Using SevenNet-0 in SevenNet 0.13.0, the elastic constant C33 of 13 crystals of space group R-3m that contain nitrogen is calculated one candidate at a time until one lies within 10.00 GPa of 331.86 GPa. For each candidate, the mean nearest-neighbour distance from earlier calculations is given in the table.

```
candidate  mean nearest-neighbour distance (Å)
Zr2Hf3N5                                  2.26
Hf3V2N5                                   2.17
Sc4InN5                                   2.26
ScAlN2                                    2.13
Sr2NF                                     2.64
Sc3In2N5                                  2.27
BaZrN2                                    2.43
YAl4N5                                    2.11
Ti4CrN5                                   2.10
Zr2SeN                                    2.44
Zr3Ge3N8                                  2.07
YSc4N5                                    2.29
Zr2SN                                     2.40
```

Among crystals of space group R-3m that contain nitrogen, a larger mean nearest-neighbour distance has mostly gone with a lower elastic constant C33 in earlier results, and the search uses this as a guide. For the first candidate, Zr3Ge3N8, the elastic constant C33 comes out as 351.56 GPa. This lies above the target. With its larger mean nearest-neighbour distance of 2.10 Å, Ti4CrN5 is calculated next and gives 377.82 GPa. Contrary to the rule of thumb, Ti4CrN5 lies further from the target. The mean nearest-neighbour distance alone does not decide the result, and the search goes on. Being above the target, this calls for a larger mean nearest-neighbour distance. Hf3V2N5, at 2.17 Å, gives 363.78 GPa. From a straight line through the two latest results, the target corresponds to a mean nearest-neighbour distance of roughly 2.33 Å. Among the remaining crystals, YSc4N5 (2.29 Å) is closest. Its result is 335.95 GPa. This crystal meets the target of 331.86 GPa within the tolerance, and the search stops.